Among 10 crystals that contain calcium, the aim is to find a crystal with a formation energy of -3.37 eV/atom, within 0.10 eV/atom. Each candidate is calculated in turn, using PBE in VASP 6.6.1.

The table below lists the volume per atom of each candidate, as known from earlier calculations.

```
candidate,structure,volume per atom (Å³)
Ca2Sn3Pb3,P-4m2,29.0
CaLi2Ag3,P-3m1,20.2
CaOsS3,Pnma,18.7
CaLiF3,Cmcm,13.2
CaCo2Ag3,P6/mmm,18.4
Ca2TaSbO6,P4/mmm,14.3
CaTi2PbO6,I4mm,13.4
Ca5Co2Hg,I4/mcm,27.5
SrCaHf2O6,P4/mmm,14.0
Ca2MnZn2Ga9,C222,18.9
```

In earlier results for crystals that contain calcium, crystals whose volume per atom is larger mostly have a formation energy that is higher, which serves as a guide for the selection.

The first calculation, for Ca2MnZn2Ga9, yields -0.18 eV/atom.

Since the result lies above the target, a crystal with a smaller volume per atom is taken next: CaLiF3, at 13.2 Å³, which gives -3.35 eV/atom.

The result matches the target of -3.37 eV/atom within the tolerance, so the search stops with this crystal.